## Search over strain along [0001] under uniaxial stress for a target volume per atom in TaMo2N3 (P-6m2)

Calculations with PBEsol in the unnamed plane-wave code determine at which strain along [0001] under uniaxial stress the volume per atom of TaMo2N3 (P-6m2) comes to 10.008 Å³ within 0.010 Å³. The available settings are limited to -2, -1, 0, +1 and +2 %.

The search begins at +2 %, which gives 10.156 Å³.

So far the result is too high. From physics, stretching a crystal usually gives it more volume. This points to +1 %, and the run gives 10.107 Å³.

From a straight line through the two most recent runs, the target lies at roughly -1.0 %. At -1 %, the closest available setting, we find 10.011 Å³.

The result meets the target of 10.008 Å³ within the tolerance, so the search stops after three runs.

All runs from the procedure above appear in the following table in the order we carried them out.

<table>
<tr><th>strain (%)</th><th>volume per atom (Å³)</th></tr>
<tr><td>2</td><td>10.156</td></tr>
<tr><td>1</td><td>10.107</td></tr>
<tr><td>-1</td><td>10.011</td></tr>
</table>